This search covers 9 sheets that contain sulfur. The target is an effective hole mass of 1.241 mₑ, within 0.040 mₑ. rev-vdW-DF2 calculations in VASP 6.6.1 are run for one candidate at a time.

The band gap of each candidate is known from earlier calculations. The values are listed below.

```
candidate            form  band gap (eV)
Bi2Sb2Te5S       2 layers           0.42
W4Se7S           2 layers           1.30
Sb4Se3S3     single layer           0.99
CrPS4            2 layers           0.58
Sn2Se3S          3 layers           0.65
Ge5Sn3Se5S3  single layer           0.82
W3Se2S4          2 layers           1.18
Sc2Ge2S5         2 layers           0.99
In4Te2SeS        2 layers           0.58
```

Earlier results for sheets that contain sulfur show that those with a larger band gap mostly have a larger effective hole mass. This trend guides the choice of candidates. The search begins with Ge5Sn3Se5S3, which gives an effective hole mass of 0.272 mₑ. Too low, so we move to a larger band gap. The candidate is W4Se7S, at 1.30 eV. The calculation yields 1.348 mₑ. The target is estimated at a band gap of about 1.25 eV by a straight line through the last two points, and W3Se2S4, with 1.18 eV, is the closest remaining choice. It gives 1.251 mₑ. This matches the target of 1.241 mₑ within the tolerance. It is the crystal that was sought.